Using MACE-MPA-0 in MACE, I calculate the density of 8 crystals that contain titanium one at a time until one gives 7.94 g/cm³ within 0.10 g/cm³.

The table gives the known mean atomic mass of each candidate.

```
candidate	mean atomic mass (u)
TiAlAg (I4mm)	61
TiSnPb2O6 (P2_1/c)	68
TiTaAlC (P6_3mc)	67
Ti2PtIrSi4 (Pm)	74
ZrHfTi2N4 (C2/m)	53
TiTa3C4 (Pm-3m)	80
Hf2TiC2N (P-3m1)	74
Ti2TaCrC4 (Cmmm)	47
```

Earlier results for crystals that contain titanium show that those with a higher mean atomic mass mostly have a higher density. I used this to choose among the candidates.

Ti2PtIrSi4 comes first, and its density is 8.67 g/cm³. That is too high, so I take a crystal with a lower mean atomic mass next: TiSnPb2O6, with 68 u. It gives 8.53 g/cm³. To bring the value down, I pick TiTaAlC, with a lower mean atomic mass (67 u), and get 7.90 g/cm³. This crystal meets the target of 7.94 g/cm³, which ends the search.